This search targets a net spin moment per atom of 1.60 μB, within 0.07 μB, among 13 crystals that contain iron. Each candidate is calculated separately with LAK in VASP. The table lists the mean nearest-neighbour distance for every candidate, taken from previous calculations.

<table>
<tr><th>candidate</th><th>mean nearest-neighbour distance (Å)</th></tr>
<tr><td>Sr2FeSnO6 (Fm-3m)</td><td>2.13</td></tr>
<tr><td>Fe2Ni (antifluorite)</td><td>2.42</td></tr>
<tr><td>Fe2PtSn (F-43m)</td><td>2.73</td></tr>
<tr><td>Sr2HfFeO6 (Fm-3m)</td><td>2.09</td></tr>
<tr><td>Fe2RuSn (F-43m)</td><td>2.70</td></tr>
<tr><td>FeO (rock salt)</td><td>2.15</td></tr>
<tr><td>FeNi3 (Cu3Au type)</td><td>2.53</td></tr>
<tr><td>Sr2LuFeO6 (Fm-3m)</td><td>2.09</td></tr>
<tr><td>Sr2ZrFeO6 (Fm-3m)</td><td>2.10</td></tr>
<tr><td>FePd3 (Cu3Au type)</td><td>2.80</td></tr>
<tr><td>Sr2YFeO6 (Fm-3m)</td><td>2.10</td></tr>
<tr><td>LaFeO3 (cubic perovskite)</td><td>2.14</td></tr>
<tr><td>Fe2NiSn (F-43m)</td><td>2.64</td></tr>
</table>

Earlier results for crystals that contain iron show that a larger mean nearest-neighbour distance mostly goes with a larger net spin moment per atom, which guides the choice of candidates. For Sr2YFeO6, the first candidate, the net spin moment per atom comes out as 0.30 μB. Too low: the next candidate needs a larger mean nearest-neighbour distance. Fe2NiSn, at 2.64 Å, yields 1.50 μB. Linear estimation gives a mean nearest-neighbour distance of about 2.69 Å for the target. Among the candidates left, Fe2RuSn lies nearest at 2.70 Å, and its result is 1.60 μB. With the target of 1.60 μB met, this crystal is the one sought, found after three runs.